This section describes a search among 12 films that contain magnesium for a surface energy of 1.181 J/m² (tolerance 0.030 J/m²). Candidates were calculated sequentially with SevenNet-l3i5 in SevenNet 0.13.0. For reference, the values of mean nearest-neighbour distance obtained in earlier calculations are summarised below for all candidates.

| candidate | crystal structure | film | mean nearest-neighbour distance (Å) |
|---|---|---|---|
| MgAg2GeTe4(100) | I-42m | 15.8 Å | 2.70 |
| MgZn3O4(010) | Cm | 4.9 Å | 1.92 |
| MgAl2(11-20) | P-3m1 | 4.4 Å | 2.82 |
| MgSi(010) | P-1 | 5.8 Å | 2.57 |
| ScAlMgO4(11-20) | R3m | 8.2 Å | 1.91 |
| LiMgPtSn(110) | F-43m | 6.8 Å | 2.75 |
| Mg5ZnO6(100) | C2/m | 6.4 Å | 2.12 |
| MgZnF4(100) | Cmmm | 13.4 Å | 2.00 |
| MgMnMo2N4(11-20) | P-3m1 | 4.3 Å | 1.98 |
| La2MgMnO6(11-20) | R-3 | 11.0 Å | 2.02 |
| Mg5Ge(10-10) | R32 | 7.8 Å | 2.84 |
| MgMnGe(100) | P4/nmm | 3.9 Å | 2.61 |

For films that contain magnesium, earlier calculations indicate that the surface energy is mostly lower where the mean nearest-neighbour distance is larger. This relation informed the order in which candidates were examined.

1. The first calculation, for MgMnGe(100), yields a surface energy of 0.995 J/m².
2. As the result falls short of the target, we turned to MgSi(010), whose mean nearest-neighbour distance is smaller (2.57 Å). The calculated value is 0.496 J/m².
3. Contrary to the expected trend, MgSi(010) moves the result away from the target, so the mean nearest-neighbour distance cannot be the sole guide. Being below the target, this result points to a smaller mean nearest-neighbour distance. MgZn3O4(010), with 1.92 Å, was therefore calculated next and gives 1.028 J/m².
4. Since the result is too low, a candidate with a smaller mean nearest-neighbour distance was selected, namely ScAlMgO4(11-20) (1.91 Å), which gives 1.198 J/m².

This crystal meets the requirement, and no further candidates were examined.